On the biaxial strain in the (001) plane needed for a given volume per atom in CsCu2Cl3 (Cmcm)

At which biaxial strain in the (001) plane does the volume per atom of CsCu2Cl3 (Cmcm) reach 28.96 Å³, within 0.09 Å³? Calculations with SevenNet-l3i5 in SevenNet answer this. Runs could be performed at 0, +1.5, +3 and +4.5 % and at no other settings.

Starting at 0 %, the value obtained is 27.29 Å³. Here the value was too low, and stretching a crystal usually gives it more volume. The next setting chosen on that basis was +1.5 %, giving 27.80 Å³. The last two runs, joined by a straight line, point to about +4.9 %. The closest available setting, +4.5 %, gives 29.00 Å³. Since this is within the tolerance of the target value, the search was complete after three runs.

All of the runs just described appear in the table below, arranged in the order they were performed.

```
strain (%)  volume per atom (Å³)
0                          27.29
1.5                        27.80
4.5                        29.00
```